## Finding a wanted minimum direct gap among crystals of space group R3m

Using VASP with TASK, we go through 12 crystals of space group R3m, one at a time, to find a minimum direct gap of 3.99 eV within 0.10 eV. Before these calculations, all structures had been relaxed with r2SCAN. Here are the candidates together with their known mean atomic mass.

```
candidate   mean atomic mass (u)
Al4AsP3                    34.47
Al2SbP                     51.67
SiC                        20.05
ZnAlSbS                    61.55
KNbO3                      36.00
In7As3P4                   82.31
ScZnGaO4                   34.87
AlHgSbS                    95.35
Sc2AlIn2N5                 41.66
B5SbAs4                    47.55
AlCdSbS                    73.30
InAlSb2                    96.33
```

In earlier results for crystals of space group R3m, mean atomic mass and minimum direct gap mostly move in opposite directions: a higher mean atomic mass tends to mean a smaller minimum direct gap. The first candidate is B5SbAs4, with a minimum direct gap of 2.06 eV. The value falls short, so we look for a lower mean atomic mass. SiC has 20.05 u and gives 3.98 eV. That meets the target of 3.99 eV, and this crystal is the one we were after.